**Finding a crystal with a chosen Debye temperature among crystals of space group Fm-3m**

One at a time, candidates from 11 crystals of space group Fm-3m are calculated with PBEsol in VASP 6.6.1, until one shows a Debye temperature of 534.82 K within 20.00 K.

Earlier calculations give the mean nearest-neighbour distance of each candidate, as listed below.

<table>
<tr><th>candidate</th><th>mean nearest-neighbour distance (Å)</th></tr>
<tr><td>Sc6InSnB2</td><td>2.50</td></tr>
<tr><td>Rb2WCl6</td><td>2.61</td></tr>
<tr><td>Y6AlGaC2</td><td>2.61</td></tr>
<tr><td>TaV3</td><td>2.64</td></tr>
<tr><td>Sc6In2CN</td><td>2.41</td></tr>
<tr><td>Li3Bi</td><td>2.88</td></tr>
<tr><td>Ca6GeO8</td><td>2.17</td></tr>
<tr><td>Cs2NaYBr6</td><td>3.01</td></tr>
<tr><td>NbMo3</td><td>2.74</td></tr>
<tr><td>Ba2NiWO6</td><td>2.13</td></tr>
<tr><td>K2TaVO6</td><td>2.07</td></tr>
</table>

Among crystals of space group Fm-3m, a larger mean nearest-neighbour distance has mostly gone with a lower Debye temperature in earlier results, and the search uses this as a guide.

For the first candidate, TaV3, the result is 280.89 K.

The value falls short of the target. Next is Ca6GeO8, which has a smaller mean nearest-neighbour distance (2.17 Å), and it gives 624.39 K.

Too high, so Sc6In2CN is tried next, with a larger mean nearest-neighbour distance of 2.41 Å. Its result is 534.32 K.

Since the value is within the tolerance, this crystal is the answer, and no further crystals need to be checked.